Task: find the pressure at which the lattice parameter a of ZrHfCo4Si4 (Cmmm) reaches 5.2264 Å, within 0.0080 Å. Calculations with PET-OMat-S in UPET answer this. At 0, 2.5, 5 and 10 GPa a run is possible, and at no other setting.

At 0 GPa, the first result is 5.2939 Å. So far the result is too high, and pressure usually shortens the lattice parameters. That points to 2.5 GPa, which gives 5.2699 Å. Drawing a straight line through the last two results puts the target at about 7.0 GPa. The run at 5 GPa, the nearest setting, gives 5.2474 Å. The change helped but did not suffice. At 10 GPa, further along, the value is 5.2060 Å. No setting hits the target. 5 GPa and 10 GPa are neighbours, and 5.2264 Å lies between their results, but neither result is within the tolerance. Closest is 10 GPa, with 5.2060 Å. A straight line between the two reaches 5.2264 Å at about 7.5 GPa.